A search of crystals that contain oxygen for a given density

Task: find which of 14 crystals that contain oxygen has a density of 8.1 g/cm³, within 0.2 g/cm³. Density is calculated one candidate at a time with PBE in the unnamed plane-wave code. The table gives the known mean atomic mass of every candidate.

```
candidate         mean atomic mass (u)
Ga2GeO5 (Pmc2_1)                  36.5
Ba2V3Tl5O12 (P1)                  74.6
Zn4BeO (P-6m2)                    47.8
Lu3Sc2O (P6/mmm)                 105.1
SnO2 (rutile)                     50.2
Al6O (P-3m1)                      25.4
Zn2GaO2 (P4/mmm)                  46.5
NiO (CsCl type)                   37.3
Mg5ZnO6 (P4/mmm)                  23.6
SrTiO3 (Cm)                       36.7
Cd3O (I4/mmm)                     88.3
Li3Ta2O (P4/mmm)                  66.5
Zr2Ta3O2 (P-62m)                 108.2
BaTa3O2 (P6/mmm)                 118.7
```

For crystals that contain oxygen, earlier results link a higher mean atomic mass to a higher density in most cases. This trend guides which candidate comes next. The search starts with BaTa3O2: density is 9.7 g/cm³. Cd3O follows, chosen for its lower mean atomic mass of 88.3 u. Result: 8.0 g/cm³. This is close enough to 8.1 g/cm³. The crystal sought has been found after two runs.